Among 14 crystals that contain gallium, you look for a minimum direct gap of 0.92 eV, with a tolerance of 0.05 eV. The calculations run one by one in VASP with r2SCAN. A separate PBE+D3(BJ) relaxation fixed the crystal structures before this step.

Here is the known mean atomic mass of each candidate.

| candidate | structure | mean atomic mass (u) |
|---|---|---|
| GaIn3Te2Se2 | P3m1 | 103 |
| AlGaIn4Se3S3 | Cm | 74 |
| GaB5P2N4 | Cm | 20 |
| Ga4TeSe3 | P2/m | 80 |
| GaTe | P6_3/mmc | 99 |
| GaInSe2 | P-3m1 | 86 |
| Ga4Se3S | R3m | 68 |
| GaSe | P6_3/mmc | 74 |
| GaInTe2 | P-6m2 | 110 |
| Ga2S3 | P-3m1 | 47 |
| GaCuBr4 | C2/m | 75 |
| GaIn3Te4 | P3m1 | 116 |
| GaIn3TeSe3 | P3m1 | 97 |
| Ga2BiSbTe6 | Pm | 124 |

Past results for crystals that contain gallium guide the search. In these crystals a higher mean atomic mass mostly means a smaller minimum direct gap.

1. The first candidate is GaIn3Te4, and its minimum direct gap comes out as 0.53 eV.
2. That is too low, so the next candidate has a lower mean atomic mass: GaInSe2, with 86 u. It gives 0.80 eV.
3. Too low, so you choose Ga4TeSe3, whose mean atomic mass is lower at 80 u. The calculation gives 0.89 eV.

That matches the target of 0.92 eV, and the search ends after three runs.